Calculations with PBE in SIESTA 5.4.2 are used to track down the share of P replaced by N at which the lattice parameter a of Al4AsP3 (Amm2) comes to 3.51 Å, allowing a margin of 0.03 Å. Runs are available at 0, 33.3, 66.7 and 100 % and at no other settings.

The first run, at 0 %, gives 3.94 Å. The search began at the edge of the range, where the result turned out too high. That narrowed the options to settings on one side only, and the following run, with 33.3 %, gives 3.74 Å. Fitting a straight line to the last two points puts the target near 72 %. At 66.7 %, the nearest setting available, the result is 3.50 Å. This is within the tolerance of the target value, so no further runs are needed.

Gathered in one place, the runs look like this, listed from first to last.

| share replaced (%) | a (Å) |
|---|---|
| 0 | 3.94 |
| 33.3 | 3.74 |
| 66.7 | 3.50 |